The thickness of a film with (100) faces is to be found at which CrO2 (P4_2/mnm) has a mean nearest-neighbour distance of 1.838 Å, within 0.003 Å. Calculations are done with PBEsol in VASP. Only the settings 4.4, 6.6, 8.8 and 11 Å can be used for runs.

First, 8.8 Å is tried, giving 1.824 Å. The result falls short of the target. To learn the direction, a second run is made at 4.4 Å. It gives 1.781 Å. The last step went the wrong way. On the other side, 11 Å gives 1.838 Å. This result lies within the tolerance, so no further runs are needed. Total: three runs.